The question is which of 12 crystals of two elements has a longitudinal speed of sound of 6.928 km/s, within 0.100 km/s. I calculate the longitudinal speed of sound for one candidate at a time with PBEsol in Quantum ESPRESSO.

The mean atomic mass is already known for each candidate:

```
candidate	structure	mean atomic mass (u)
CuAg3	Cu3Au type	97
LiCl	rock salt	21
TiH2	I4/mmm	17
CaSi2	I4_1/amd	32
TiAs	rock salt	61
GaIr	CsCl type	131
RbI	rock salt	106
NiMo3	Cu3Au type	87
GeSe	R3m	76
GeS	rock salt	52
Si7Sn	P-4m2	39
CoSi	P2_13	44
```

Guide for the search: among crystals of two elements, earlier results show that a higher mean atomic mass mostly comes with a lower longitudinal speed of sound.

1. Run 1: RbI, with a longitudinal speed of sound of 2.231 km/s.
2. The value is below the target. I move to TiH2, whose mean atomic mass is lower (17 u), and obtain 6.867 km/s.

This is the crystal sought. The search is complete.